This brief seeks the pressure that brings the minimum direct gap of AuCl3 (P2_1/c) to 1.89 eV within 0.01 eV, using mBJ in VASP. Before the calculations, the structures were relaxed using r2SCAN+D3(BJ). The available settings are limited to 0, 2, 4 and 8 GPa.

A first run at 0 GPa yields 1.95 eV. The first run used a setting at one end of the available range, and its value was too high. Only settings on one side therefore remain, and the next is 2 GPa, which gives 1.89 eV. The search ends at 2 GPa: 1.89 eV, within tolerance, after two runs.